### Adjustment of the Drude plasma energy of CuPd (CsCl type) by biaxial strain in the (110) plane

At which biaxial strain in the (110) plane does the Drude plasma energy of CuPd (CsCl type) come to 6.05 eV, to within 0.02 eV? Calculations with PBEsol in the unnamed code are used to answer this. Calculations are available only at the following settings: -1.5, 0, +1.5 and +3 %.

Starting at +1.5 %, the value obtained is 5.91 eV. As the result falls short of the target and the direction of change is not yet known, a further run follows at -1.5 %, giving 6.11 eV.

From the last two runs, a linear estimate puts the target at about -0.6 %. Of the settings available, 0 % lies closest, and there the result is 6.00 eV. Although the target of 6.05 eV lies between the results for -1.5 % and 0 %, two adjacent settings, neither result is within the tolerance, and no further setting remains. Of the two, 0 % is closer, with 6.00 eV. A linear estimate places the target at about -0.7 %.